Which of the crystals of three elements has the wanted band gap?

We look for a crystal with a band gap of 1.263 eV, within 0.080 eV. There are 9 crystals of three elements to choose from. Each candidate is calculated on its own, with HSE06@PBE in GPAW 26.7.0. The structures used here come from an earlier relaxation with PBE+D3(BJ), which is another method. Below is the mean atomic mass of each candidate. These values are already known.

| candidate | mean atomic mass (u) |
|---|---|
| Sb4Se5S (Pmn2_1) | 91.4 |
| ZnPO3 (R3) | 28.9 |
| Mo4Te3S5 (Cm) | 77.2 |
| W2Te3Se (P-3m1) | 138.2 |
| WMoS4 (Pm) | 68.0 |
| WMo3Se8 (P-6m2) | 92.0 |
| Al6Se5S (Cm) | 49.1 |
| TaSbCl8 (P2) | 58.6 |
| TaPBr8 (P2/m) | 85.1 |

For crystals of three elements, earlier results show that a higher mean atomic mass mostly goes with a smaller band gap. We use this to pick the next candidate. The search begins with TaPBr8, which gives 1.011 eV. This falls short. We try Mo4Te3S5, with a lower mean atomic mass of 77.2 u. It gives 0.979 eV. Mo4Te3S5 gives a result further from the target. This contradicts the rule of thumb. Other things besides the mean atomic mass matter. We keep searching. Since the value is too low, WMoS4 is chosen for its lower mean atomic mass of 68.0 u. Its result is 1.342 eV. This value is close enough to 1.263 eV. We have found our crystal.